To locate the pressure giving a mean nearest-neighbour distance of 2.8552 Å (within 0.0020 Å) for HfAu2 (I4/mmm), a series of PBEsol calculations was run in VASP 6.6.1. The grid of settings comprised 0, 3, 6 and 9 GPa only.

At 0 GPa, the initial calculation yielded 2.8710 Å.

The run so far had given a value that was too high. The next setting, 6 GPa, was taken on the side indicated because pressure usually brings the atoms closer together. It yielded 2.8405 Å.

According to a linear estimate based on the last two runs, the target lay at about 3.1 GPa. The next run was therefore made at 3 GPa, giving 2.8554 Å.

This agreed with the target of 2.8552 Å within the tolerance, and no more runs were needed after three runs.

Each calculation reported in this section appears in the table below, in the order in which it was run.

```
pressure (GPa)  mean nearest-neighbour distance (Å)
0                                            2.8710
6                                            2.8405
3                                            2.8554
```